For GaN (zinc blende), the biaxial strain in the (110) plane is varied until the volume per atom equals 11.66 Å³ within 0.02 Å³. Each run is a PBEsol+D3(BJ) calculation in GPAW 26.7.0. The set of permitted settings is -3, -2, -1 and 0 %. Runs outside this set are not possible.

A first calculation at -1 % returns 11.52 Å³. The current value is too low. Since stretching a crystal usually gives it more volume, the next run uses 0 %. It gives 11.67 Å³.

The result meets the target of 11.66 Å³ within tolerance. The search ends after two runs. By interpolation between the runs, exactly 11.66 Å³ corresponds to about -0.07 %.